### Elastic constant C11 across crystals that contain antimony: progress toward a match

Our aim was to identify, among 15 crystals that contain antimony, a crystal with an elastic constant C11 of 61.0 GPa to within 5.0 GPa. Each candidate's elastic constant C11 was calculated in turn with PET-MAD-S 1.6 in UPET.

Earlier calculations have already given the volume per atom for every candidate, and these values are collected in the following table.

```
candidate,structure,volume per atom (Å³)
Ga4InSb3As2,R3m,27.6
Ga4Sb3P,P-43m,26.5
Nb6BiSb,Pm-3,18.9
SrZrSb2,R-3m,30.3
BaSb2,P6/mmm,36.7
Al2GaBSb4,P3m1,26.4
GaSb,rock salt,23.6
Ga4SbAs3,P-43m,24.3
Al3In2SbAs4,R3m,26.3
InAuSb2,R3m,31.7
K2Mg2SbP,P4mm,28.2
BSbAsP,R3m,19.2
Al4GeSb2Se,I-42m,26.5
Li5Sb,R32,18.2
Al3SbAs2,P3m1,25.0
```

For crystals that contain antimony, previous results indicate that the elastic constant C11 tends to be lower where the volume per atom is larger, and the choice of the next candidate followed this trend. We began with BSbAsP and obtained an elastic constant C11 of 183.6 GPa. The result was too high. We therefore chose a candidate with a larger volume per atom, SrZrSb2 with 30.3 Å³, and obtained 93.8 GPa. That was higher than wanted, so the search continued with InAuSb2, which has a larger volume per atom at 31.7 Å³. Its result was 62.3 GPa. The search therefore stopped with this crystal as the one being looked for.